For Si2Ge (Imma), the pressure is varied until the minimum direct gap comes within 0.01 eV of 0.87 eV. All runs use LDA in CP2K 2026.2. Calculations can be run at 0, 1.5, 3, 4.5 and 6 GPa and at no other settings.

The search starts at 0 GPa. The result there is 0.91 eV. The search began at the end of the range. That first value was too high. So the remaining settings all lie on one side. Next comes 1.5 GPa, which gives 0.89 eV. A straight line through the last two runs reaches the target at about 3.0 GPa. The nearest available setting is 3 GPa. It gives 0.87 eV. This is within the tolerance of the target. The search ends.